For ScNbO4 (P2/c), we seek the biaxial strain in the (001) plane giving a mean nearest-neighbour distance of 1.938 Å, with a tolerance of 0.001 Å, from r2SCAN calculations carried out in VASP. Calculations are available only at -2, -1, 0, +1 and +2 %.

We begin at 0 %, which gives 1.944 Å. The value so far is too high. Since stretching a crystal usually moves its atoms apart, the next run used −1 %, which gave 1.941 Å. A straight line through the two most recent points meets the target near −2.0 %. The run at −2 %, the nearest possible setting, yields 1.938 Å. This result lies within the tolerance, which ends the search after three runs.

In order of execution, the runs are as follows.

```
strain (%)  mean nearest-neighbour distance (Å)
0                                         1.944
−1                                        1.941
−2                                        1.938
```